**Determination of the share of Sb replaced by As yielding a specified volume per atom for Al5Ga3Sb8 (Cm)**

For Al5Ga3Sb8 (Cm), the share of Sb replaced by As that brings the volume per atom to 25.91 Å³ within 0.30 Å³ was sought through calculations with PBE in VASP 6.6.1. No settings other than 0, 12.5, 62.5, 75 and 100 % can be used in the calculations.

Initially, a value of 30.16 Å³ was obtained at 0 %. Since the first run, at the outermost setting, gave too high a value, only one direction was left open. Accordingly, 62.5 % was examined next, and 26.00 Å³ was obtained. This result is within the tolerance, so the search was concluded.